Looking for the strain along [100] under uniaxial stress that puts the volume per atom of MgZn2Te3 (Cm) at 30.55 Å³ to within 0.02 Å³, using PET-MAD-S 1.6 calculations in UPET 0.3.1. The available settings are limited to 0, +1, +2 and +3 %, and the answer must be sought among these.

Run 1 at 0 % gives 30.18 Å³.

+1 % is the next setting to try, since the current value is too low and stretching a crystal usually gives it more volume. It comes out at 30.31 Å³.

A straight line through the last two runs hits the target at about +2.8 %. The nearest available setting is +3 %, which gives 30.54 Å³.

This falls within the tolerance of the target, and the search ends after three runs.